**Finding the strain along [110] under uniaxial stress that gives Ni3Pt (Cu3Au type) a chosen volume per atom**

For Ni3Pt (Cu3Au type), the volume per atom depends on the strain along [110] under uniaxial stress. The search seeks a volume per atom of 12.23 Å³, within 0.01 Å³. The calculations use UPET with PET-OMat-S. Runs can be made at -1.5, 0, +1.5 and +3 % only.

The first run is made at 0 %. The result is 12.11 Å³. The result so far was too low. Since stretching a crystal usually gives it more volume, the next run used +3 %. It gave 12.24 Å³. The value is within the tolerance of the target, so the search stopped. Interpolating between the runs, exactly 12.23 Å³ corresponds to about +2.77 %.